### Setting the mean nearest-neighbour distance of GaP (wurtzite) through the choice of shear strain between [0001] and [11-20]

We look for the shear strain between [0001] and [11-20] that brings the mean nearest-neighbour distance of GaP (wurtzite) to 2.3440 Å, to within 0.0006 Å, with PBEsol calculations run in the unnamed code. Only 0, +1.8, +3.6 and +5.4 % are available as settings for the runs.

The first run, at 0 %, gives 2.3520 Å.
The first run used an end setting of the range and its result was too high, so only settings on one side remain. The next is +1.8 %, which gives 2.3480 Å.
A straight line through the last two results points to roughly +3.6 %. We take +3.6 %, the nearest setting available, and get 2.3443 Å.
That meets the target 2.3440 Å within the tolerance. Search complete after three runs.